Searching crystals of two elements for a target heat capacity at 300 K

This search asks which of 13 crystals of two elements has a heat capacity at 300 K of 22.8 J/(K·mol of atoms) to within 0.4 J/(K·mol of atoms). Candidates are calculated one by one with r2SCAN, using VASP 6.6.1. Here are the mean nearest-neighbour distances of the candidates, from calculations done before.

| candidate | structure | mean nearest-neighbour distance (Å) |
|---|---|---|
| SiO2 | P3_221 | 1.61 |
| Si7C | Amm2 | 2.14 |
| Au3Rh | Cu3Au type | 2.86 |
| GaSb | R-3m | 2.57 |
| Si3Ge | Fmm2 | 2.36 |
| La2O3 | P-3m1 | 2.44 |
| AlB2 | P6/mmm | 1.94 |
| HfS2 | Fd-3m | 2.54 |
| TaW | Fd-3m | 2.80 |
| NiSi2 | fluorite | 2.33 |
| V3Cr | Fm-3m | 2.54 |
| InNi | CsCl type | 2.70 |
| BaSi2 | P4_332 | 2.76 |

Earlier results for crystals of two elements show that those with a larger mean nearest-neighbour distance mostly have a higher heat capacity at 300 K. This guides the choice of candidates. The search begins with InNi. Its calculated heat capacity at 300 K is 25.4 J/(K·mol of atoms). Too high, so we pick a smaller mean nearest-neighbour distance. For La2O3, with 2.44 Å, we get 22.1 J/(K·mol of atoms). We need a higher value, so we choose HfS2 with its larger mean nearest-neighbour distance of 2.54 Å. It gives 22.7 J/(K·mol of atoms). That meets the target: HfS2, with 22.7 J/(K·mol of atoms), found after three runs.